The target here is a density of 5.93 g/cm³ for LiInO (P4/mmm), accepted within 0.01 g/cm³. Runs at different values of the biaxial strain in the (110) plane are calculated with LDA in VASP until one meets it. No run can be made at settings other than -1.6, -0.8, 0, +0.8 and +1.6 %.

The search starts at -0.8 %, where the result is 6.07 g/cm³. A result that is too high can be corrected with a known relation, namely that stretching a crystal usually lowers its density. Following it, the search continues at +0.8 %, which gives 5.98 g/cm³.

A linear estimate from the last two results places the target near +1.69 %. The next run is therefore at +1.6 %, the closest setting available, and it gives 5.93 g/cm³. That is close enough to the target of 5.93 g/cm³, and the search stops after three runs.